At which biaxial strain in the (111) plane does the electronic permittivity of AlP (zinc blende) come to 8.41, within 0.01? I tried to answer this with PBEsol calculations in VASP 6.6.1. I could only run the calculations at 0, +1, +2 and +3 %, so the answer has to come from those settings.

At 0 %, the result is 8.33. Because I had started at an extreme setting and fallen short, there was only one direction left to go. I moved to +2 % and obtained 8.40. This is within the tolerance, so the search is over.